We want to find the biaxial strain in the (001) plane at which CaMgSi2O6 (C2/c) has a minimum direct gap of 5.866 eV, give or take 0.020 eV. To find it, we run r2SCAN calculations in VASP 6.6.1. The available settings are limited to -2, -1, 0, +1 and +2 %.

The first calculation is done at -1 %. It comes out at 6.034 eV. Since the value is too high and one run shows no direction, we add a run at +1 %. It comes out at 5.829 eV. At -1 % we are on one side of the target and at +1 % on the other. A run at 0 %, between the two, gives 5.933 eV. Neither 0 % nor +1 %, which are neighbours among the settings, gives a result within the tolerance, although the target of 5.866 eV lies between their results. The closest is +1 %, with 5.829 eV. A straight line between the two points reaches the target at about +0.6 %.